Which of 12 crystals of four elements has a minimum direct gap of 1.499 eV, within 0.200 eV? Each candidate is calculated in turn. The calculations use PBE0@PBE in GPAW. Relaxation of the structures was done first, with PBEsol. Known values of the mean atomic mass for the candidates are these.

```
candidate            mean atomic mass (u)
BaSrZr2O6 (Pmm2)                     50.3
K3NaS2O8 (P-3m1)                     23.7
Cs2GeSnI6 (P4/m)                    121.9
BaHf2PbO6 (P4/mmm)                   79.8
LiZnPS4 (I-4)                        33.1
BaSrPb2O6 (Imm2)                     73.5
K6BiSbO8 (P2)                        43.3
BaCa2Sn3O9 (P4/mmm)                  47.8
Ba2TaBiO6 (R-3)                      76.1
Hf2GePbO6 (P4/mmm)                   73.3
LiNb2HO6 (R3)                        29.0
KLaZr2O6 (P4/mmm)                    45.6
```

Earlier results for crystals of four elements show a trend. Those with a higher mean atomic mass mostly have a smaller minimum direct gap. This guides the choice. The rule applies only to crystals of four elements.

First candidate: BaHf2PbO6. The calculation gives 5.690 eV.

That is too high. The next candidate has a higher mean atomic mass. It is Cs2GeSnI6, with a mean atomic mass of 121.9 u. It gives 1.299 eV.

This is the crystal sought. The search is complete.